**Search over strain along [110] under uniaxial stress for a target maximum atomic spin moment of FeCu2WSb2 (P4mm)**

At which strain along [110] under uniaxial stress does FeCu2WSb2 (P4mm) reach a maximum atomic spin moment of 1.78 μB, within 0.01 μB? This is determined by calculations with PBEsol in VASP 6.6.1. Calculations are available only at 0, +1.5, +3 and +4.5 %.

A first calculation at 0 % gives 1.74 μB. Result of the first run, at an extreme setting: too low. Settings on one side are therefore excluded, and +1.5 % is run next. It gives 1.81 μB. No setting reaches the target. 0 % and +1.5 % are neighbouring settings whose results bracket 1.78 μB, but neither lies within the tolerance. The closest is +1.5 %, with 1.81 μB. Linear interpolation between the two results reaches 1.78 μB at about +0.9 %.